This search asks at which strain along [110] under uniaxial stress Pt2Si (I4/mmm) reaches a volume per atom of 15.51 Å³, within 0.01 Å³. VASP with r2SCAN supplies the values. The available runs use -2, -1, 0, +1 and +2 %, and nothing lies in between.

We start at 0 % and obtain 15.48 Å³. The current result is too low. Since stretching a crystal usually gives it more volume, the next run moves to +2 %, which gives 15.60 Å³.

Between 0 % and +2 % the value crosses the target, so we calculate at +1 % next and find 15.55 Å³. The target of 15.51 Å³ lies between the results for 0 % and +1 %, two neighbouring settings, but neither result falls within the tolerance. The closest is 0 %, with 15.48 Å³. A straight line between the two results reaches the target at about +0.4 %.